For SrSbP (P4/nmm), the aim is to find the biaxial strain in the (001) plane at which the volume per atom comes to 30.10 Å³, within 0.06 Å³, using LAK calculations in VASP. Only the settings 0, +0.8, +1.6 and +2.4 % were available for the runs.

Starting at +0.8 %, the calculation gives 30.49 Å³. It is known that stretching a crystal usually gives it more volume. With the present value too high, the next run therefore uses 0 %, which yields 30.06 Å³. With 30.06 Å³ at 0 %, the target of 30.10 Å³ is met, after two runs in total. Interpolating between the runs gives about +0.074 % as the setting for exactly 30.10 Å³.